Searching films with (11-20) faces for a chosen surface energy

Which of 10 films with (11-20) faces has a surface energy of 1.317 J/m², within 0.030 J/m²? The surface energy is calculated with EAM in LAMMPS, one candidate at a time.

The table below gives the mean nearest-neighbour distance of every candidate, taken from earlier calculations.

```
candidate         crystal structure   film  mean nearest-neighbour distance (Å)
FeCo(11-20)                    R-3m  3.8 Å                                2.442
Al3Cu(11-20)                   R-3m  8.5 Å                                2.585
TiAl(11-20)                 WC type  8.5 Å                                2.770
Cu2Au(11-20)              CdI2 type  5.4 Å                                2.515
Ni2Cu5(11-20)                  R-3m  3.8 Å                                2.494
Cu4Ag3Pt(11-20)                 R3m  6.8 Å                                2.583
AlCoAg(11-20)                  P3m1  5.6 Å                                2.545
AgPt(11-20)                    R-3m  6.9 Å                                2.649
Fe3CoNiPt(11-20)               P3m1  7.9 Å                                2.420
CoAg(11-20)                 WC type  6.7 Å                                2.541
```

Among films with (11-20) faces, a larger mean nearest-neighbour distance mostly goes with a lower surface energy, according to earlier results. The search uses this as a guide.

First comes Al3Cu(11-20), with a surface energy of 1.172 J/m². That is too low, so the next candidate has a smaller mean nearest-neighbour distance: AlCoAg(11-20), with 2.545 Å. It gives 1.298 J/m². This crystal is the one that was looked for, and the search ends after two runs.